Which of these 13 crystals of four elements has an effective electron mass of 0.144 mₑ, within 0.009 mₑ? The effective electron mass is calculated with PBE+D3 in GPAW, one candidate at a time. The crystal structures were relaxed with PBEsol before these calculations.

Earlier calculations give the band gap of each candidate, listed below.

| candidate | structure | band gap (eV) |
|---|---|---|
| Ga2In2AsP3 | Pm | 0.7 |
| GaIn2AsP2 | Cc | 0.7 |
| Zn2Cd2SeS3 | P3m1 | 0.8 |
| Mg3Zn2CdO6 | P1 | 1.7 |
| AlGaIn2S6 | P-6m2 | 0.4 |
| Ga5InAs2P4 | P1 | 1.0 |
| AlGa2InO6 | R3 | 2.7 |
| MgZnGa4O8 | F-43m | 2.9 |
| GaIn5As2P4 | P1 | 0.5 |
| AlGa3InAs5 | C2 | 0.5 |
| Mg2ZnHgTe4 | Cm | 1.0 |
| Mg4ZnCdO6 | P1 | 2.0 |
| Zn3CdSeS3 | R3m | 1.5 |

For crystals of four elements, earlier results point to a rule: a larger band gap usually means a larger effective electron mass. That guides the choice of candidates.

Starting with Mg4ZnCdO6, we get 0.292 mₑ.

Since that is too high, we pick Ga2In2AsP3, whose band gap is smaller at 0.7 eV. Its result is 0.068 mₑ.

The result is below the target, so the next candidate should have a larger band gap. Zn3CdSeS3, with 1.5 eV, comes out at 0.147 mₑ.

This crystal is the one we were after, and the search ends.